The aim is to find the pressure at which the density of LiSbS2 (Pmmm) reaches 4.201 g/cm³, within 0.030 g/cm³, using PBEsol calculations in VASP. We can run the calculations at 0, 2, 4 and 8 GPa, and at no other settings.

A first run at 0 GPa comes out at 3.643 g/cm³. Our value at this stage is too low, and pressure raises the density. The next setting is therefore 4 GPa, with a result of 3.946 g/cm³. Using a straight line through the two latest results gives about 7.4 GPa, and the run at 8 GPa, the nearest setting, gives 4.187 g/cm³. Being within the tolerance, this result concludes the search.